I search 11 crystals that contain hydrogen for a maximum zone-centre phonon frequency without LO shift of 691.87 cm⁻¹, allowing 30.00 cm⁻¹. One candidate at a time, I compute the maximum zone-centre phonon frequency without LO shift with PBE+D3 in CP2K.

Here is the mean nearest-neighbour distance of each candidate as known from earlier calculations.

| candidate | mean nearest-neighbour distance (Å) |
|---|---|
| K4HI3 (P4/mmm) | 3.16 |
| Cu4HN (P-43m) | 1.66 |
| AsHSe3 (R-3) | 2.20 |
| BaGaGeH (P3m1) | 2.17 |
| LiAgH2 (R-3m) | 1.77 |
| CaGaGeH (P3m1) | 2.09 |
| AsTe3H (R-3) | 2.46 |
| CaGaSiH (P3m1) | 2.08 |
| AsHS3 (R-3) | 2.01 |
| CaGaSnH (P3m1) | 2.16 |
| CsRbH2 (R-3m) | 3.08 |

Earlier results for crystals that contain hydrogen show that those with a larger mean nearest-neighbour distance mostly have a lower maximum zone-centre phonon frequency without LO shift. I use this to choose the next candidate. My first choice is K4HI3, which gives 471.54 cm⁻¹. The value is too low, so the next candidate is CsRbH2, with a smaller mean nearest-neighbour distance of 3.08 Å. It yields 710.78 cm⁻¹. With this I have found the crystal for the target of 691.87 cm⁻¹ after two runs.